**Looking through crystals that contain germanium for the required minimum direct gap**

This search covers 13 crystals that contain germanium. The target is a minimum direct gap of 2.421 eV, with a tolerance of 0.100 eV, and I calculate the candidates singly with r2SCAN in VASP.

For each candidate, the formation energy from earlier calculations is listed below.

| candidate | formation energy (eV/atom) |
|---|---|
| TiSi2GeO8 (Pm) | -2.721 |
| Si5Ge3 (P3m1) | 0.026 |
| ZrSi2GeO8 (Pm) | -2.718 |
| Nb2Co2SiGe (P-4m2) | -0.587 |
| GeSeS (I2_12_12_1) | -0.357 |
| Hf2TiGeO8 (P2) | -3.198 |
| Si2GeC (I-42d) | 0.100 |
| Li2GeS3 (Cmc2_1) | -1.053 |
| Ge6Te2SeS3 (C2/m) | -0.074 |
| Ge4PbTe2Se3 (I4mm) | -0.171 |
| HfGe3O8 (Immm) | -2.296 |
| SiGe11 (Cm) | 0.004 |
| Si2GePbO8 (P3) | -2.060 |

I used a trend from earlier results for crystals that contain germanium. Those with a higher formation energy mostly have a smaller minimum direct gap.

Starting with Hf2TiGeO8, I get 3.509 eV for the minimum direct gap. Since the result is too high, I moved to Si2GePbO8, whose formation energy is higher at -2.060 eV/atom. The result is 2.499 eV. I therefore ended the search here, since this is the crystal I set out to find.